Goal: among 11 crystals of three elements, find one with an effective hole mass of 2.112 mₑ (tolerance 0.090 mₑ). Each candidate is calculated separately in VASP at the mBJ level. Geometries come from an earlier relaxation with PBE.

The table below gives the band gap of the candidates as found in earlier calculations.

| candidate | band gap (eV) |
|---|---|
| Mg2ZnO3 (P-3m1) | 4.8 |
| ZnCd3Se4 (P-43m) | 2.0 |
| MgSiP2 (I-42d) | 2.2 |
| Al3InO6 (Cm) | 4.9 |
| In2SbP (Cm) | 0.3 |
| Al6P5N (C222) | 1.9 |
| Cd5Te3Se2 (I-4m2) | 1.6 |
| YAlN2 (Ima2) | 2.7 |
| ScGaAs2 (R3m) | 1.5 |
| SiTeS (I2_12_12_1) | 1.6 |
| Zr3Hf2O10 (R-3m) | 4.6 |

Among crystals of three elements, a larger band gap mostly goes with a larger effective hole mass, according to earlier results. The choice follows this.

1. Starting with Zr3Hf2O10, the effective hole mass comes out at 0.778 mₑ.
2. To bring the value up, Al3InO6 is chosen (band gap 4.9 eV, larger). Result: 3.422 mₑ.
3. On a linear estimate, the required band gap is about 4.8 eV. The nearest remaining crystal, Mg2ZnO3 with 4.8 eV, gives 1.404 mₑ.

Stopping here. Between 4.8 eV and 4.9 eV is where the band gap of the wanted crystal should be, judging by the results and the search rule, yet every remaining candidate falls outside that range. Mg2ZnO3 came closest, with 1.404 mₑ. The target was 2.112 mₑ.